# Al2Ga4SbP5 (Cm): finding the biaxial strain in the (010) plane that gives the wanted volume per atom

We calculate the volume per atom of Al2Ga4SbP5 (Cm) with GFN1-xTB in tblite 0.8.0 at several values of the biaxial strain in the (010) plane, and stop when it reaches 23.076 Å³ within 0.050 Å³. At present the workflow accepts just the settings -1.6, -0.8, 0, +0.8 and +1.6 %.

We begin with a run at −1.6 %, which gives 22.341 Å³. The result so far is too low. Since stretching a crystal usually gives it more volume, the search moves to −0.8 %, which gives 22.574 Å³. A linear estimate from the last two runs puts the target near +0.92 %. We run the nearest available setting, +0.8 %, and get 23.066 Å³. This falls within the tolerance, which completes the search in three runs.